Which of these 13 crystals that contain phosphorus reaches a density of 5.27 g/cm³, to within 0.07 g/cm³? Candidates were calculated one by one, PET-MAD-S 1.6+D3(BJ) in UPET 0.3.1.

Mean atomic mass is available for all candidates beforehand:

| candidate | structure | mean atomic mass (u) |
|---|---|---|
| GaIn5P6 | P31m | 69.14 |
| Al3In3As2P4 | Cm | 58.26 |
| Al2SbP | P3m1 | 51.67 |
| Al7InAs2P6 | C2 | 39.96 |
| Al2B3As3P2 | Cm | 37.31 |
| In5Sb2P3 | R3m | 91.05 |
| AlIn2P3 | P3m1 | 58.26 |
| In3AsP2 | Cm | 80.22 |
| AlSbAsP | P3m1 | 63.66 |
| InP | zinc blende | 72.90 |
| ZnSiAsP | I2_12_12_1 | 49.84 |
| BaZnPF | P4/nmm | 63.17 |
| Ga5As3P2 | Cm | 63.53 |

Previous results for crystals that contain phosphorus say that a higher mean atomic mass mostly means a higher density, at least within this group. The search relies on that.

The first run, for Al2B3As3P2, gives 3.93 g/cm³. Too low, so next a crystal with a higher mean atomic mass: GaIn5P6 (69.14 u), which gives 4.71 g/cm³. Since the value is too low, a higher mean atomic mass is needed. In3AsP2, with 80.22 u, gives 5.08 g/cm³. Linear estimate from the last two points: mean atomic mass about 85.91 u. Nearest candidate left: In5Sb2P3 at 91.05 u. Result: 5.27 g/cm³. That is close enough to 5.27 g/cm³ to be within the tolerance, so this crystal is the one sought.